We want to find the biaxial strain in the (0001) plane at which Ga4Se3S (P3m1) has a volume per atom of 23.240 Å³, give or take 0.080 Å³. To do so, we run calculations with SevenNet-l3i5+D3(BJ) in SevenNet. It helps to keep in mind that the calculations cover just -3.6, -2.4, -1.2 and 0 %, and nothing beyond these settings.

We begin at 0 %, which gives 23.829 Å³. It is known that stretching a crystal usually gives it more volume. Because the result obtained so far is too high, the next run uses −1.2 %, and it yields 23.398 Å³. The last step went the right way but not far enough, so the next run is at −2.4 %, further on. It gives 22.979 Å³. Two adjacent settings, −2.4 % and −1.2 %, produce results on opposite sides of 23.240 Å³, but both are too far from it to count. The search therefore finds no suitable setting. The closest result belongs to −1.2 %, at 23.398 Å³, and linear interpolation between the two puts the target near −1.7 %.